## Biaxial strain in the (0001) plane required for a given band gap of Ga7As3P4 (R3)

Target: a band gap of 1.25 eV for Ga7As3P4 (R3), within 0.01 eV. Variable: biaxial strain in the (0001) plane. Method: PBEsol in VASP. The available settings are restricted to -0.5, 0, +0.5 and +1 %.

A first calculation at 0 % gives 1.21 eV.
This is below the target. One run does not show which direction raises the value, so a second run is made at -0.5 %. It gives 1.25 eV.
This is within the tolerance of the target, and the search stops after two runs.